The question here is which biaxial strain in the (0001) plane sets the band gap of GeTe (R3m) to 0.58 eV, within 0.01 eV, and we answer it with PBE calculations in the unnamed code. The available settings are 0, +0.75, +1.5 and +2.25 %, and no others.

A first calculation at 0 % gives 0.56 eV.

A first result below the target at the outermost setting leaves only one direction open. The search therefore turns to +0.75 % and finds 0.61 eV.

Since 0 % and +0.75 % are adjacent settings whose results lie on either side of 0.58 eV, and neither lies within the tolerance, the search stops here. It reports 0 % as the closest, with 0.56 eV, and estimates from a straight line that the target corresponds to about +0.30 %.